# Screening crystals that contain magnesium for a desired band gap

This section searches 14 crystals that contain magnesium for one whose band gap equals 0.836 eV, allowing a deviation of 0.200 eV. Each candidate is calculated separately in Quantum ESPRESSO with PW91. Structural relaxation had been carried out beforehand with PBE, and the resulting structures were used without further change.

The table below gives the mean atomic mass of the candidates, known before the search begins.

| candidate | mean atomic mass (u) |
|---|---|
| Mg5TeSe2S2 (I-4m2) | 47.1 |
| MgSiN2 (I-42d) | 20.1 |
| MgPb (P4/mmm) | 115.8 |
| MgZn4Se2S3 (R3m) | 54.0 |
| MgSiN2 (P3m1) | 20.1 |
| MgZn3O4 (Amm2) | 35.6 |
| SrMgF4 (Cmc2_1) | 31.3 |
| SrMgCl4 (Cmc2_1) | 42.3 |
| Mg4CdSe5 (I-4m2) | 60.4 |
| SrMgH4 (Cmc2_1) | 19.3 |
| MgSnN2 (P3m1) | 42.8 |
| MgZnSeS (P3m1) | 50.2 |
| Mg2Zn3SnSe3S3 (P31m) | 58.0 |
| Mg2AsI (R3m) | 62.6 |

The choice of candidates draws on earlier results for crystals that contain magnesium, which indicate that a higher mean atomic mass mostly goes together with a smaller band gap.

1. The search begins with Mg5TeSe2S2, for which the calculation gives 1.814 eV.
2. This value is too high, so a crystal with a higher mean atomic mass is considered next: Mg4CdSe5, whose mean atomic mass is 60.4 u. It gives 1.913 eV.
3. The value obtained for Mg4CdSe5 moved in the wrong direction, indicating that the mean atomic mass is not all that governs the result. To lower the result, a candidate with a higher mean atomic mass is selected, namely Mg2AsI (62.6 u). It yields 0.732 eV.

This crystal is therefore the one that was sought, and the search ends after three runs.